### Finding the biaxial strain in the (0001) plane that gives MgMn4S6 (R-3) a chosen density

This section asks what biaxial strain in the (0001) plane brings the density of MgMn4S6 (R-3) to 4.522 g/cm³. A tolerance of 0.010 g/cm³ applies, and the calculations use PBEsol in VASP 6.6.1. Runs can be carried out at -3.6, -2.4, -1.2 and 0 %, and at no other setting.

At 0 %, the first calculation gives 4.327 g/cm³. So far the value is too low. The relevant fact is that stretching a crystal usually lowers its density. Accordingly, -1.2 % is tried next. Its result is 4.421 g/cm³. Drawing a straight line through the two latest points places the target near -2.5 %. The run is made at -2.4 %, the nearest available setting, and gives 4.521 g/cm³. With 4.521 g/cm³ at -2.4 %, the target is met. The search ended after three runs.